The task is to find a strain along [010] under uniaxial stress for SiC (Imm2). At that strain along [010] under uniaxial stress, the transverse strain should be 0.19 %, within 0.04 %. Calculations with PBEsol in GPAW answer this. The settings at which a calculation may be performed are restricted to -1.5, -0.75, +0.75 and +1.5 %.

A first calculation at +0.75 % gives -0.19 %. So far the result was too low. It is known that a crystal that is stretched in one direction usually shrinks across it. That pointed to -1.5 % as the next setting. The run gave 0.37 %. A linear estimate puts the target near -0.78 %. The nearest setting available is -0.75 %. There the result is 0.18 %. This meets the target. The setting is -0.75 %, and the value is 0.18 %.